Question: what pressure gives WTeS (R3m) a density of 9.83 g/cm³, within 0.03 g/cm³? The runs below use PBE+D3(BJ) as implemented in GPAW. Available settings: 0, 1, 2 and 4 GPa. Calculations at other settings are not possible.

Starting at 0 GPa, I get 9.29 g/cm³. My current result is too low, and pressure raises the density. I therefore chose 2 GPa and obtained 9.59 g/cm³. A linear estimate from the two latest runs gives about 3.6 GPa. The closest setting I can use is 4 GPa. It gives 9.84 g/cm³. The value is close enough to 9.83 g/cm³, so I end the search after three runs.